Target: a transverse strain of -0.12 % for HfTi2VO8 (Pmmm), within 0.03 %. The strain along [001] under uniaxial stress is varied, and each run is calculated with PBE in VASP. Calculations are available only at -2, -1, +1 and +2 %.

At -2 %, the first run yields 0.27 %.

As the value is too high and a crystal that is stretched in one direction usually shrinks across it, the next run uses -1 %. The result is 0.13 %.

A straight line through the last two runs reaches the target at about +0.8 %. The nearest available setting, +1 %, gives -0.13 %.

This lies within the tolerance, and the search is complete.